Biaxial strain in the (001) plane required for a target volume per atom in CuInS2 (I-42d)

CuInS2 (I-42d): the biaxial strain in the (001) plane is sought at which the volume per atom equals 21.75 Å³ within 0.02 Å³. Runs use N12-SX in VASP 6.6.1. Runs are available only at 0, +1, +2 and +3 %.

At 0 % the result is 21.32 Å³. The result so far is too low, and stretching a crystal usually gives it more volume. This points to +2 %, which gives 21.59 Å³. By a linear estimate the target lies at about +3.2 %. The next run is at the nearest available setting, +3 %: 21.76 Å³. The result lies within tolerance. Total: three runs.